Density of NaLiNb2O6 (R3) as a function of strain along [0001] under uniaxial stress

Calculations with PET-OMAD-S+D3(BJ) in UPET 0.3.1 are used to find the strain along [0001] under uniaxial stress at which NaLiNb2O6 (R3) has a density of 4.692 g/cm³, within 0.004 g/cm³. Calculations can be carried out at -2, -1, 0, +1 and +2 % and at no other settings.

The search is started at -2 %, where 4.713 g/cm³ is obtained. Because stretching a crystal usually lowers its density, and the value so far is too high, the search was moved to 0 %. A value of 4.671 g/cm³ was found. By linear estimate, the target should be reached at about -1.0 %. The next run is therefore made at -1 %, which gives 4.691 g/cm³. The target of 4.692 g/cm³ is thereby met within the tolerance. No further runs are needed.

All runs are reported below in the sequence in which they were performed.

| strain (%) | density (g/cm³) |
|---|---|
| -2 | 4.713 |
| 0 | 4.671 |
| -1 | 4.691 |